Adjusting strain along [0001] under uniaxial stress to reach a chosen volume per atom in ZnS (P6_3mc)

This search varies the strain along [0001] under uniaxial stress for ZnS (P6_3mc). The target volume per atom is 19.66 Å³, within 0.02 Å³. Each run is a calculation with r2SCAN in VASP. Runs are possible only at -1, 0, +1 and +2 %.

The first run, at +2 %, gives 19.76 Å³.

The value so far is too high. Since stretching a crystal usually gives it more volume, the next setting is +1 %. It gives 19.65 Å³.

This is close enough. The search stops.

Interpolating between runs, the setting for exactly 19.66 Å³ is about +1.09 %.